### How we picked a crystal by its formation energy from crystals of space group Pm-3m that contain carbon

Here the task was to find, among 13 crystals of space group Pm-3m that contain carbon, a crystal with a formation energy of 1.89 eV/atom (tolerance 0.10 eV/atom). We worked through them one by one with PET-OMat-S calculations in UPET 0.3.1.

The table below gave the mean nearest-neighbour distance for every candidate, taken from earlier calculations.

```
candidate  mean nearest-neighbour distance (Å)
Y3TlC                                     2.66
Zr4C3N                                    2.34
AlNi3C                                    2.04
Sc3AlC                                    2.44
Ru3SnC                                    2.21
Mn3SnC                                    2.11
Ta3NbC4                                   2.24
Fe3HgC                                    2.11
YC6                                       1.54
SrC6                                      1.55
TaNb3C4                                   2.25
Zr3VC4                                    2.30
In4CN3                                    2.37
```

The choice was guided by earlier results for crystals of space group Pm-3m that contain carbon, where those with a larger mean nearest-neighbour distance mostly had a lower formation energy. The search began with In4CN3, at 0.59 eV/atom. That was too low, so the next crystal had a smaller mean nearest-neighbour distance. It was AlNi3C, with 2.04 Å, and it gave -0.19 eV/atom. For AlNi3C the value went the wrong way, which showed that mean nearest-neighbour distance did not tell the whole story. The search continued. To bring the value up, the next pick had a smaller mean nearest-neighbour distance. It was YC6, whose mean nearest-neighbour distance was 1.54 Å, and the result was 1.93 eV/atom. So this crystal was the one, and the search ended.